This section determines the thickness of a film with (11-20) faces that gives MgGeN2 (P3m1) a mean nearest-neighbour distance of 1.8545 Å, within 0.0007 Å, from r2SCAN calculations in the unnamed plane-wave code. The available settings are limited to 6.4, 9.6, 12.8 and 16 Å.

We start at 9.6 Å and obtain 1.8501 Å. The value falls short of the target. To find the direction, we run a second calculation at 12.8 Å, which gives 1.8547 Å. The result meets the target of 1.8545 Å within the tolerance, so the search stops after two runs.